Using PBEsol in VASP 6.6.1, we determine the pressure at which CuWO4 (P-1) attains a density of states near the Fermi level of 0.49 states/eV per atom, to within 0.01 states/eV per atom. We compute this quantity only at 0, 1.5, 3 and 6 GPa.

The first run, at 0 GPa, gives 0.39 states/eV per atom. The search starts at one end of the range, where the value turns out too low. The remaining settings all lie on one side, and the run with 1.5 GPa returns 0.44 states/eV per atom. A straight line through the last two runs reaches the target at about 3.0 GPa. The nearest available setting, 3 GPa, gives 0.49 states/eV per atom. This run satisfies the tolerance and completes the search.

We summarize all of these runs below, in the order in which they were made.

<table>
<tr><th>pressure (GPa)</th><th>DOS within 0.4 eV of the Fermi level (states/eV per atom)</th></tr>
<tr><td>0</td><td>0.39</td></tr>
<tr><td>1.5</td><td>0.44</td></tr>
<tr><td>3</td><td>0.49</td></tr>
</table>